## Which of the crystals that contain arsenic has the wanted band gap

Which of 9 crystals that contain arsenic has a band gap of 5.09 eV, within 0.10 eV? The band gap is calculated for one candidate at a time with HSE06@PBE in GPAW. All calculations start from structures that had been relaxed with rev-vdW-DF2. For all candidates, the mean atomic mass is known in advance. It is listed here.

| candidate | mean atomic mass (u) |
|---|---|
| GaB3As2N2 (Pmm2) | 35 |
| Ge2As2Te5 (P-3m1) | 104 |
| Ga2B2AsN3 (P-6m2) | 35 |
| Sn4AsClF4 (Cm) | 66 |
| WSiAs2O8 (Pm) | 41 |
| Ge2SbAsS5 (P3m1) | 56 |
| Sn2AsBr (Pmn2_1) | 98 |
| As2TeO2 (R3m) | 62 |
| As3H5O10 (P-1) | 22 |

Earlier results for crystals that contain arsenic show that a higher mean atomic mass mostly goes with a smaller band gap. This guides the choice of candidates.

Starting with Ga2B2AsN3 gives 1.01 eV. The value falls short. Moving to a lower mean atomic mass, the next candidate is As3H5O10 (22 u). It gives 5.04 eV. That is close enough to 5.09 eV. This crystal is the one looked for.